Determination of the biaxial strain in the (001) plane at which Ca2VN3 (C2/c) attains a prescribed mean nearest-neighbour distance

The biaxial strain in the (001) plane at which the mean nearest-neighbour distance of Ca2VN3 (C2/c) attains 1.9945 Å, to within 0.0005 Å, is to be determined. For this purpose, calculations are carried out with PET-OMAD-S using UPET 0.3.1. The settings open to calculation are restricted to 0, +0.75, +1.5 and +2.25 %.

The starting point is 0 %, for which 1.9847 Å is found.

Because the current result is too low and stretching a crystal usually moves its atoms apart, the search proceeds to +0.75 %. The value found there is 1.9876 Å.

If the last two runs are joined by a straight line, the target is reached at about +2.53 %. The nearest setting that can be used is +2.25 %, where the value is 1.9944 Å.

Since this falls within the tolerance, the search is complete, three runs having been made.